# Locating the wanted minimum direct gap among crystals that contain silicon

The search covers 8 crystals that contain silicon and looks for a minimum direct gap of 5.8 eV within 0.2 eV. Each candidate is calculated in turn with PBE in Elk. Before these calculations, each structure was relaxed with LDA.

The mean atomic mass is available for all candidates beforehand:

| candidate | mean atomic mass (u) |
|---|---|
| SiSn (R-3m) | 73.4 |
| Hf2SiSnO8 (I-4m2) | 52.6 |
| SiO2 (rutile) | 20.0 |
| SiGe (zinc blende) | 50.4 |
| SiC (zinc blende) | 20.0 |
| SiC (R-3m) | 20.0 |
| SiO2 (P4_2/mnm) | 20.0 |
| SiGe (R-3m) | 50.4 |

Earlier results for crystals that contain silicon indicate that those with a higher mean atomic mass mostly have a smaller minimum direct gap, and the search uses this.

First, SiSn is calculated. Its minimum direct gap is 0.5 eV. To raise the result, SiO2 (rutile) is tried, with a lower mean atomic mass of 20.0 u. It gives 5.7 eV. This crystal is the match, found after two runs.